This search covers 8 crystals that contain palladium. The aim is a density of states near the Fermi level of 0.35 states/eV per atom, within 0.03 states/eV per atom, calculated with OFR2 in VASP, one crystal after another. We take structures that were relaxed beforehand with r2SCAN, not with the method of these calculations.

We already have the mean atomic mass of each candidate, listed here:

| candidate | mean atomic mass (u) |
|---|---|
| In4AuPd (P4/mmm) | 127.11 |
| AgPd (R-3m) | 107.15 |
| Pd7W (Fm-3m) | 116.10 |
| PdPt (R-3m) | 150.75 |
| CoPdO2 (R-3m) | 49.34 |
| CuPd (R-3m) | 84.98 |
| AuPd (R-3m) | 151.69 |
| NiPdGe2 (P2_1/m) | 77.59 |

Among crystals that contain palladium, a higher mean atomic mass mostly goes with a higher density of states near the Fermi level, according to earlier results. The search uses this to pick candidates.

We start with CoPdO2 and get 0.15 states/eV per atom. The result lies below the target. Next is NiPdGe2, whose mean atomic mass is higher (77.59 u), and it yields 0.34 states/eV per atom. This is the crystal we want, and the search ends.